### Adjusting the biaxial strain in the (001) plane to give Sr2HfTiO6 (I4/m) a chosen density

Here I looked for the biaxial strain in the (001) plane that gives Sr2HfTiO6 (I4/m) a density of 6.266 g/cm³, allowing a deviation of 0.010 g/cm³. All runs used PBE in VASP. Keep in mind that we can only run the calculations at 0, +0.75, +1.5 and +2.25 %, so the answer has to be one of those settings.

I started at 0 %, which gives 6.329 g/cm³. The current result is too high, and stretching a crystal usually lowers its density. Putting those two together, the next setting to try was +0.75 %. It gave 6.266 g/cm³. That is within the tolerance, so the search stops here.